Which of 8 crystals of space group R3m has a density of states near the Fermi level of 0.39 states/eV per atom, within 0.01 states/eV per atom? The density of states near the Fermi level is calculated with r2SCAN-L in VASP, one candidate at a time. The crystal structures had been relaxed with r2SCAN before these calculations.

The following table gives the known mean atomic mass for every candidate.

```json
[
  {"candidate": "MoSiC2", "mean atomic mass (u)": 37},
  {"candidate": "VSiC2", "mean atomic mass (u)": 26},
  {"candidate": "InCuTe2", "mean atomic mass (u)": 108},
  {"candidate": "Ge5Sn3", "mean atomic mass (u)": 90},
  {"candidate": "WSiC2", "mean atomic mass (u)": 59},
  {"candidate": "InAuTe2", "mean atomic mass (u)": 142},
  {"candidate": "GaInCuO4", "mean atomic mass (u)": 45},
  {"candidate": "NbSiC2", "mean atomic mass (u)": 36}
]
```

Earlier results for crystals of space group R3m show that those with a higher mean atomic mass mostly have a lower density of states near the Fermi level. This guides the choice of the next candidate. We start with NbSiC2 and obtain 0.47 states/eV per atom. The result is too high. With a higher mean atomic mass of 59 u, WSiC2 is next and gives 0.40 states/eV per atom. The match is within the tolerance, so the search over crystals is complete.